## Biaxial strain in the (010) plane as a control on the mean nearest-neighbour distance of ZnSiO3 (Imm2)

The task was to find the biaxial strain in the (010) plane that brought the mean nearest-neighbour distance of ZnSiO3 (Imm2) to 1.849 Å, within 0.002 Å. Calculations were done with PBEsol in VASP. Only the settings -2, -1, 0, +1 and +2 % were accessible to the calculations.

The search began at 0 %, with a result of 1.832 Å.

So far the value had been too low. As stretching a crystal usually moves its atoms apart, the search continued at +1 %, where the result was 1.841 Å.

A straight line through the last two runs reached the target at about +1.9 %. The nearest available setting was +2 %, which gave 1.849 Å.

This met the target of 1.849 Å within the tolerance after three runs in total.